Finding a crystal with a set transverse speed of sound among crystals of space group R3

Among 13 crystals of space group R3, we look for one with a transverse speed of sound of 1.98 km/s, to within 0.10 km/s. Calculations use PET-OMAD-S in UPET 0.3.1, one candidate per run.

The table below lists the mean nearest-neighbour distance for each candidate, taken from earlier calculations.

| candidate | mean nearest-neighbour distance (Å) |
|---|---|
| AlGa2InS6 | 2.3957 |
| BaSr2Al3Si3H3 | 2.1240 |
| BaSr2Al3Ge3H3 | 2.1303 |
| Li2MoSnO6 | 1.9316 |
| Pd4Si3Ge | 2.5577 |
| Ag6SbPS6 | 2.3619 |
| TiAg2WO6 | 1.9576 |
| Ge3Sn3N8 | 1.8936 |
| Zr3TeSe3S2 | 2.6193 |
| Al2Ga3InN6 | 1.9307 |
| AlGa7Sb2As6 | 2.4736 |
| Ta3MoSe6 | 2.5466 |
| HfSi5C6 | 1.9039 |

For crystals of space group R3, earlier results show that the transverse speed of sound is mostly lower where the mean nearest-neighbour distance is larger. We let this guide the search. The first candidate is Li2MoSnO6, with a transverse speed of sound of 3.98 km/s. The value is above the target. A larger mean nearest-neighbour distance is therefore sought, and AlGa2InS6 (2.3957 Å) is calculated next, giving 2.76 km/s. That result is too high, so a crystal with a larger mean nearest-neighbour distance comes next: Zr3TeSe3S2, whose mean nearest-neighbour distance is 2.6193 Å. It gives 1.98 km/s. This is the crystal we were looking for, so the search ends here.